At which share of Hf replaced by Sn does the density of HfO2 (P4_2/nmc) reach 7.312 g/cm³? A deviation of 0.200 g/cm³ is allowed. The runs use r2SCAN+rVV10 in the unnamed plane-wave code. The settings at which a calculation may be performed are restricted to 0, 25, 50, 75 and 100 %.

Start at 50 %. The result is 8.909 g/cm³. The value is too high. With one run, the direction is open. A second run at 100 % yields 7.399 g/cm³. This is within the tolerance. The search ends here.